I looked for the biaxial strain in the (001) plane that gives LiTiPbH6 (F-43m) an in-plane stress of 1.354 GPa, allowing 0.100 GPa either way. The calculations use PBE in the unnamed code. The available runs cover -2, -1, +1 and +2 % and nothing in between.

Starting at -1 %, I obtain -0.743 GPa. At this point the value was too low, and it is known that more stretching needs more tensile stress. Following that, I tried +1 %, which gave 0.680 GPa. Drawing a straight line through the last two results puts the target at about +1.9 %. At +2 %, the nearest setting I can use, the result is 1.292 GPa. That meets the target: at +2 % the value is 1.292 GPa, reached after three runs.